This section determines, by MACE-MPA-0 calculations in MACE, the strain along [001] under uniaxial stress that brings the mean nearest-neighbour distance of Ta2O5 (Cmmm) to 1.9655 Å within 0.0010 Å. The set of permitted settings is restricted to -1.5, 0, +1.5 and +3 %.

A first calculation at 0 % returns 1.9530 Å. It is known that stretching a crystal usually moves its atoms apart. With the present value too low, the next run uses +3 % and gives 1.9654 Å. The result lies within the tolerance, so the search ends here.